The question is at which strain along a shortest lattice vector under uniaxial stress the film height of HfPt2Se5S (single layer) reaches 3.23 Å, within 0.01 Å. Calculations with MACE-MPA-0 in MACE answer it. Only the settings -2, -1, 0, +1 and +2 % are available for runs.

A first run at 0 % gives 3.18 Å.

This is below the target. A second point is needed to see the trend. It is taken at -1 % and gives 3.21 Å.

By a straight line through the last two points, the target lies near -1.7 %. -2 % is the nearest setting available. It yields 3.23 Å.

This lies within the tolerance. The search ends after three runs.